### Picking one of the crystals that contain vanadium by its density

Here is the question. Which of these 12 crystals that contain vanadium has a density of 5.0 g/cm³, within 0.3 g/cm³? We calculate the density one candidate at a time, with r2SCAN in VASP. Each candidate comes with a known mean atomic mass. The table shows these values.

| candidate | structure | mean atomic mass (u) |
|---|---|---|
| LiV4BiO12 | P-1 | 34 |
| Ta4V6GaSi | P-3m1 | 94 |
| TiVO4 | Cm | 27 |
| VW3O8 | Cmmm | 61 |
| NbV3C4 | Cmmm | 37 |
| VMoO5 | P4/n | 32 |
| Ta2VW3C6 | Cm | 86 |
| VWC | Pna2_1 | 82 |
| Nb3VN4 | R-3m | 48 |
| VCdO3 | I4/mcm | 42 |
| Ti2NbVO8 | C222 | 31 |
| TiVB2 | Amm2 | 30 |

We can lean on earlier results for crystals that contain vanadium. In those, the density is mostly higher where the mean atomic mass is higher. So we pick candidates with that in mind. First up is VWC, which gives 11.7 g/cm³. The result is too high, so the next mean atomic mass should be lower. VMoO5 has 32 u. It gives 4.1 g/cm³. The last two results define a straight line. That line reaches the target near a mean atomic mass of 38 u. So we take NbV3C4, at 37 u, and get 6.4 g/cm³. Fit a line through the two latest results. It suggests a mean atomic mass of roughly 34 u. Among the rest, LiV4BiO12 is closest with 34 u. That gives 4.8 g/cm³. This is close enough to 5.0 g/cm³. So this crystal is the one we wanted.